Calculations with PBEsol in VASP were used to find at which share of Zn replaced by Cd the Young's modulus of ZnS (zinc blende) came to 65 GPa, within 2 GPa. Only the settings 0, 25, 50, 75 and 100 % were open to calculation.

The first run, at 25 %, gave 74 GPa. Because the value was too high and the direction of change was not yet known, 0 % was tried next, with a result of 90 GPa. A linear estimate from the last two runs gave about 39 %, and the calculation was therefore made at 50 %, the nearest setting, yielding 66 GPa. The target of 65 GPa was thereby met within the tolerance, and the search ended after three runs.

The runs were entered in the following table in the order in which they were performed.

```
share replaced (%)  Young's modulus (GPa)
25                                     74
0                                      90
50                                     66
```